# A search among crystals that contain titanium for a given elastic constant C13

The goal was to identify which of 10 crystals that contain titanium has an elastic constant C13 of 157 GPa to within 3 GPa. For this purpose, the elastic constant C13 was calculated with MACE-MPA-0 in MACE, one candidate after another.

The following table gives, for each candidate, the volume per atom known from earlier calculations.

<table>
<tr><th>candidate</th><th>volume per atom (Å³)</th></tr>
<tr><td>HfTiV2Si4 (R3m)</td><td>15.057</td></tr>
<tr><td>TiCrN2 (P6_3/mmc)</td><td>9.086</td></tr>
<tr><td>Ti4AlInO2 (P-6m2)</td><td>13.628</td></tr>
<tr><td>Ti8Al2C3N3 (P-3m1)</td><td>11.718</td></tr>
<tr><td>TiTaO4 (I-4m2)</td><td>12.542</td></tr>
<tr><td>TiNb3C2N2 (P-6m2)</td><td>10.792</td></tr>
<tr><td>TiMnSbAs (P3m1)</td><td>18.899</td></tr>
<tr><td>TiTaSi2 (R-3m)</td><td>16.317</td></tr>
<tr><td>HfTiZnPd (P4/mmm)</td><td>16.999</td></tr>
<tr><td>TiCoSi2Ge2 (R3m)</td><td>15.512</td></tr>
</table>

For crystals that contain titanium, a larger volume per atom has mostly been found alongside a lower elastic constant C13 in earlier results, which informed the order in which candidates were examined. We began with Ti4AlInO2, for which the calculation yields 131 GPa. This is below the target, so we turned to a crystal with a smaller volume per atom, namely Ti8Al2C3N3 (11.718 Å³), which gives 95 GPa. The result for Ti8Al2C3N3 did not follow the expected trend and moved away from the target, a reminder that the volume per atom is not all that matters. The search went on from there. As the value lies below the target, the search continued with TiCrN2, which has a smaller volume per atom of 9.086 Å³ and gives 159 GPa. With agreement within the tolerance, this crystal is the one sought, found after three runs.